### Finding the shear strain between [1-100] and [11-20] that gives GaMo2C (P6_3/mmc) a target mean nearest-neighbour distance

I look for the shear strain between [1-100] and [11-20] at which the mean nearest-neighbour distance of GaMo2C (P6_3/mmc) comes to 2.248 Å, within 0.001 Å, using r2SCAN in VASP 6.6.1. Only the settings 0, +2.25, +4.5 and +6.75 % can be calculated here.

Starting at 0 %, I get 2.275 Å.
At the extreme setting used first, the computed value is too high. The remaining settings lie on a single side, and +2.25 % is taken next. It gives 2.265 Å.
A straight line through the last two runs reaches the target at about +6.1 %. The nearest available setting is +6.75 %, which gives 2.248 Å.
This result is within the tolerance, which ends the search after three runs.